We looked for a crystal among 14 crystals of space group Pmmm that contain carbon whose formation energy is −0.75 eV/atom, with a tolerance of 0.06 eV/atom. Each candidate was calculated in turn with r2SCAN in VASP. Earlier calculations give us the mean nearest-neighbour distance of each candidate, listed in the following table.

| candidate | mean nearest-neighbour distance (Å) |
|---|---|
| ZrTa3C4 | 2.2418 |
| HfTi3C4 | 2.1560 |
| TiVC2 | 2.0886 |
| ZrHf3AsC3 | 2.3525 |
| Ta3NbC4 | 2.2246 |
| ZrHf3C3O | 2.2787 |
| ZrHf3C4 | 2.3197 |
| ZrHf3PC3 | 2.3440 |
| Ta3VC4 | 2.1808 |
| HfTi3C2N2 | 2.1541 |
| Mg2Co3Ni3C2 | 2.0238 |
| Ta3WC4 | 2.2151 |
| ZrHf3C3N | 2.3041 |
| ZrNb3C4 | 2.2486 |

To pick candidates, we used a trend from earlier results for crystals of space group Pmmm that contain carbon. There, a larger mean nearest-neighbour distance mostly comes with a lower formation energy.

For Mg2Co3Ni3C2, our first candidate, we get a formation energy of −0.06 eV/atom. This is too high, so next we tried a crystal with a larger mean nearest-neighbour distance: HfTi3C4, whose mean nearest-neighbour distance is 2.1560 Å. It gives −0.19 eV/atom. The result is too high. ZrTa3C4, with a mean nearest-neighbour distance of 2.2418 Å, is a candidate with a larger mean nearest-neighbour distance, and it gives −0.83 eV/atom. Following a straight line through the last two points, the target should be at a mean nearest-neighbour distance of roughly 2.2311 Å. Ta3NbC4 (2.2246 Å) is the closest remaining candidate, and it gives −0.72 eV/atom. So this is the crystal we were looking for.